## Finding the biaxial strain in the (001) plane that gives Sr2ZrTiO6 (P4/mcc) the minimum direct gap we want

For Sr2ZrTiO6 (P4/mcc), we look for the biaxial strain in the (001) plane that brings the minimum direct gap to 2.57 eV, within 0.01 eV. Each run uses PBE in Quantum ESPRESSO 7.5. The geometry comes from another method: we relax each crystal structure with PBEsol before computing anything else. We can only run calculations at 0, +1, +2 and +3 %, so those are the settings we have to work with.

Running first at 0 %, we get 2.71 eV.

Starting at an end of the range, we get a value that is too high. That leaves one direction to search in. +1 % comes next and gives 2.64 eV.

If we draw a straight line through the last two points, it reaches the target near +2.0 %. We run the closest available setting, +2 %, and get 2.57 eV.

That falls inside the tolerance around the target, and we are done after three runs.